# Search over share of Al replaced by In for a chosen lattice parameter c of AlSiCN (P3m1)

Using PBEsol in VASP 6.6.1, I searched for the share of Al replaced by In at which AlSiCN (P3m1) has a lattice parameter c of 5.481 Å, to within 0.020 Å. The available runs cover 0, 33.3, 66.7 and 100 % and nothing in between.

Starting at 0 %, I obtain 5.028 Å. My first run used a setting at one end of the available range, and the value came out too low. That left only the settings on one side. I ran 66.7 % next, and it gave 5.321 Å.

Since the last step fell short, I continue to 100 % and get 5.484 Å. This result meets the target within the tolerance, and three runs were enough. By interpolation between runs, the value would be exactly 5.481 Å at about 99.4 %.

The table below gives every run, in the order in which I ran them.

```
share replaced (%)  c (Å)
0                   5.028
66.7                5.321
100                 5.484
```